The aim is to find a crystal among 9 crystals with the Heusler structure whose longitudinal speed of sound is 5.79 km/s, accurate to 0.10 km/s. Candidates are run one at a time with PET-OMat-S in UPET.

The volume per atom of each candidate is already known from earlier calculations and is listed below.

```
candidate  volume per atom (Å³)
Ac2ZnPb                    33.5
Ti2RuMo                    15.2
MnGaCo2                    11.5
Mn2ReSn                    14.0
Sc2CuAg                    18.8
AlCuRu2                    13.3
NbWMo2                     16.4
KLi2Sb                     23.5
Al2CoRu                    12.6
```

Among crystals with the Heusler structure, a larger volume per atom has mostly gone with a lower longitudinal speed of sound in earlier results. We use this to choose the next candidate.

The search begins with MnGaCo2, giving 6.18 km/s.

This is above the target, so we move to a crystal with a larger volume per atom, namely AlCuRu2 (13.3 Å³), which gives 5.73 km/s.

This is within tolerance. The answer is AlCuRu2, with a value of 5.73 km/s, found after two runs.